**Screening sheets that contain sulfur by electron affinity**

Goal: among 12 sheets that contain sulfur, find one with an electron affinity of 4.695 eV, within 0.060 eV. Electron affinity is calculated one candidate at a time with LDA in GPAW 26.7.0. Before this step, each structure was relaxed with r2SCAN+D3(BJ). Band gap of the candidates, from earlier calculations:

| candidate | form | band gap (eV) |
|---|---|---|
| InS | single layer | 1.685 |
| ZrHfS4 | single layer | 1.002 |
| Cu2WS4 | 2 layers | 1.517 |
| ZrSn3S8 | 2 layers | 0.590 |
| ZrHf2Se2S4 | 2 layers | 0.721 |
| Hf2TeSeS2 | single layer | 0.000 |
| Hf2TiS6 | 2 layers | 0.485 |
| ZrHfSe2S2 | single layer | 0.559 |
| Pt2SnSe4S2 | single layer | 1.613 |
| NbS2Br2 | single layer | 1.641 |
| Hf3Se5S | 2 layers | 0.542 |
| HfSn2S6 | 2 layers | 0.792 |

For sheets that contain sulfur, a larger band gap has mostly gone with a smaller electron affinity in earlier results. That trend steers the selection.

Run 1, ZrHfS4: 5.555 eV. The result is above target, so InS, with a larger band gap of 1.685 eV, is next. It gives 4.723 eV. Target met. This crystal ends the search after two runs.